### Search among films with (100) faces for a prescribed density of states near the Fermi level

r2SCAN+rVV10 calculations in the unnamed code are used to identify, among 10 films with (100) faces, a crystal whose density of states near the Fermi level equals 0.322 states/eV per atom within 0.020 states/eV per atom. One candidate is calculated at a time. The following table lists the candidates together with their mean nearest-neighbour distance, taken from earlier calculations.

| candidate | crystal structure | film | mean nearest-neighbour distance (Å) |
|---|---|---|---|
| Ru3W3S2O10(100) | – | 10 Å, S at the surface | 1.9690 |
| ZrTi5N6(100) | C2/m | 12.8 Å | 2.0858 |
| CoNi2Si6(100) | Immm | 7.6 Å | 2.3001 |
| ZrNi2Si2(100) | I4/mmm | 11.2 Å | 2.3438 |
| ThRu2Ge2(100) | I4/mmm | 8.5 Å | 2.5471 |
| ThCoSi3(100) | I4mm | 6.2 Å | 2.3923 |
| Ru3W3Se2O10(100) | – | 10 Å, Se at the surface | 1.9856 |
| NiPdSi2(100) | Pmn2_1 | 8.5 Å | 2.2920 |
| TaWMo(100) | I4mm | 9.5 Å | 2.6583 |
| RuWO4(100) | – | 10 Å, O at the surface | 1.9152 |

In previous results for films with (100) faces, the mean nearest-neighbour distance and the density of states near the Fermi level tend to rise together, so a larger mean nearest-neighbour distance is taken to indicate a higher density of states near the Fermi level when candidates are selected. Calculation of the first candidate, Ru3W3S2O10(100), gives 0.223 states/eV per atom. The value falls short of the target, so a candidate with a larger mean nearest-neighbour distance is chosen. For ZrTi5N6(100) (2.0858 Å), 0.429 states/eV per atom is obtained. The target is estimated at a mean nearest-neighbour distance of about 2.0251 Å by a straight line through the last two points, and Ru3W3Se2O10(100), with 1.9856 Å, is the closest remaining choice. It gives 0.273 states/eV per atom. The wanted crystal could not be located among the candidates examined. It is inferred from the results and the governing rule that its mean nearest-neighbour distance lies between 1.9856 Å and 2.0858 Å, a range in which no untried candidate is found. Across the three runs performed, the closest value, 0.273 states/eV per atom, was computed for Ru3W3Se2O10(100).